## Screening crystals of space group P-1 for a target band gap

Calculations with PBEsol in SIESTA are made one candidate at a time to find which of 8 crystals of space group P-1 has a band gap of 1.2 eV, within 0.1 eV. All structures were relaxed with r2SCAN before these calculations. The candidates and their known mean atomic mass are as follows.

| candidate | mean atomic mass (u) |
|---|---|
| CuWO4 | 51.9 |
| NaP3H2O9 | 17.5 |
| ZrHfGe2O8 | 45.2 |
| La2C2BrN4Cl | 47.3 |
| Sr2ZrHfP4 | 71.1 |
| Ca4HfN4 | 43.9 |
| NaSb3H2O9 | 35.6 |
| NaAs3H2O9 | 26.3 |

As a guide, earlier data on crystals of space group P-1 show that the band gap is mostly smaller for those whose mean atomic mass is higher.

The first candidate is NaAs3H2O9, with a calculated band gap of 2.9 eV. This is above the target, so the next candidate has a higher mean atomic mass: Ca4HfN4, with a mean atomic mass of 43.9 u. It gives 1.2 eV. The result agrees with the target of 1.2 eV within the tolerance. The search ends with this crystal.